Searching among crystals that contain hafnium for a chosen basal-plane Drude plasma energy

We want a crystal with a basal-plane Drude plasma energy of 5.128 eV, to within 0.200 eV, from a list of 14 crystals that contain hafnium. The calculations, with PBEsol in VASP 6.6.1, go one candidate at a time.

Previous calculations have established the volume per atom of every candidate. These values are collected in the following table.

```
candidate  structure  volume per atom (Å³)
ZrHf2C2N       P-3m1                  12.1
YHfN2           R-3m                  12.6
HfTiGe        P4/nmm                  17.8
HfNbCN           R3m                  11.3
Zr2HfN3        P-3m1                  11.6
Zr2HfCN2       P-3m1                  12.0
HfPtRuSi2      I-4m2                  15.2
Hf3CN2         P-3m1                  11.6
Hf2Al         I4/mcm                  19.8
HfF2          I4/mmm                  12.0
ScHfSn        P4/nmm                  22.6
HfTaNbN3        I4mm                  10.8
HfTiPC        P4/mmm                  14.0
HfMo2C3        P-3m1                  10.7
```

Earlier results for crystals that contain hafnium show that those with a larger volume per atom mostly have a lower basal-plane Drude plasma energy. This trend guides the choice among the candidates.

We start with HfNbCN. Its basal-plane Drude plasma energy is 7.055 eV.

This is too high, so the next candidate should have a larger volume per atom: HfPtRuSi2, with 15.2 Å³. It gives 4.385 eV.

A straight line through the last two results puts the target at a volume per atom of about 14.1 Å³. Of the candidates left, HfTiPC comes nearest (14.0 Å³), and it gives 4.939 eV.

That result lies within the tolerance, which makes this crystal the one being sought. The search ends after three runs.